Calculations with r2SCAN+rVV10 in VASP were performed for one candidate at a time, to identify which of 13 crystals that contain phosphorus has an effective electron mass of 0.342 mₑ within 0.030 mₑ. The calculations used crystal structures that had been relaxed with r2SCAN. Values of the minimum direct gap from earlier calculations are collected below for all candidates.

```
candidate     structure  minimum direct gap (eV)
Zr2As3PS12           Pm                     1.61
Ga2In4As3P3        P3m1                     0.37
Al7As6P             R3m                     2.51
Ga3In2P5            R3m                     1.18
AlGa2In2P5          R3m                     1.16
Al4As2PN             Cm                     0.38
Al2Ga6AsP7         P3m1                     1.69
InPO4            P3_121                     3.84
MgSiAsP      I2_12_12_1                     1.51
Ga7As6P             R3m                     1.05
Al2In6AsP7         P3m1                     1.42
Sr3P4              Fdd2                     1.25
NaSrIn3P4         P-43m                     0.61
```

For crystals that contain phosphorus, earlier results indicate that the effective electron mass tends to be larger when the minimum direct gap is larger. This was used to select the next candidate.

For Ga7As6P, the first candidate, the calculated effective electron mass is 0.065 mₑ. Since the value falls short of the target, Al2Ga6AsP7 was taken next because of its larger minimum direct gap of 1.69 eV. The result is 0.296 mₑ. Too low. Moving to a larger minimum direct gap, the next candidate is Al7As6P (2.51 eV), which yields 0.318 mₑ. With this result within the tolerance, the search is complete. It required three runs.